We wanted to find the biaxial strain in the (010) plane at which the mean nearest-neighbour distance of Si4Ge2C (Cm) came to 2.1008 Å, within 0.0010 Å, and answered this with LDA calculations in the unnamed code. The available settings were -3, -2, -1 and 0 %, and no calculations were made between or beyond them.

At 0 %, the first calculation gave 2.1097 Å. At this stage the value was too high. It is known that stretching a crystal usually moves its atoms apart. The search therefore continued with −2 %, and the result was 2.0906 Å.

According to a straight line through the two latest points, the target lay near −0.9 %. A run at −1 %, as close to this as possible, gave 2.1002 Å. This was within the tolerance of the target, and the search ended after three runs.